Finding a crystal with a wanted formation energy among crystals of space group Pm

Among 9 crystals of space group Pm, I looked for one with a formation energy of -1.745 eV/atom, within 0.030 eV/atom, calculating the formation energy with PBEsol in VASP 6.6.1 for one candidate at a time. The known values of mean atomic mass for the candidates are these:

| candidate | mean atomic mass (u) |
|---|---|
| Y3Sc6GaN10 | 37.3 |
| Ga6Sb3AsP2 | 76.7 |
| CoAgPdSn | 98.0 |
| ScHfTi2Si4 | 53.9 |
| TiV3Pd4Si4 | 61.6 |
| ZrHf3Si3Ge | 97.9 |
| InNi3Cu3Bi | 86.3 |
| ZrTaPd2Si4 | 74.7 |
| Ti3Al5Co4 | 42.9 |

Among crystals of space group Pm, a higher mean atomic mass has mostly gone together with a higher formation energy in earlier results, and this guided the search.

The search began with Ti3Al5Co4, which gave -0.382 eV/atom. That is too high, so I took a crystal with a lower mean atomic mass next: Y3Sc6GaN10, with a mean atomic mass of 37.3 u. It gave -1.756 eV/atom. This is the crystal sought. The search took two runs in total.